**Screening crystals that contain selenium by formation energy**

Target: a formation energy of −0.5510 eV/atom, within 0.0400 eV/atom. Candidates: 10 crystals that contain selenium. Each is calculated in turn with PET-MAD-S 1.6+D3(BJ) in UPET. Each candidate's mean atomic mass, known beforehand, is given below.

| candidate | mean atomic mass (u) |
|---|---|
| Mo4TeSeS6 (Pm) | 65.23 |
| ZnCd4Te4Se (I-4m2) | 110.44 |
| ZrHfSe4 (P2_1/m) | 97.60 |
| Ga4SeS3 (P3m1) | 56.76 |
| Sb4Se3SI4 (Pm) | 105.30 |
| Sb4Se3S3 (C2/m) | 82.01 |
| HfSn4Se2S8 (P3m1) | 71.18 |
| Cd3HgSe3S (Pm) | 100.85 |
| Mg3Se2S (P3m1) | 43.82 |
| ScSbTeSe2 (P2/m) | 90.45 |

Among crystals that contain selenium, a higher mean atomic mass has mostly gone with a higher formation energy in earlier results. The choice follows this trend.

The first candidate is ZrHfSe4, with a formation energy of −1.5033 eV/atom.

Too low. Next comes ZnCd4Te4Se, with a higher mean atomic mass of 110.44 u. Result: −0.5769 eV/atom.

A match. Search finished after two runs.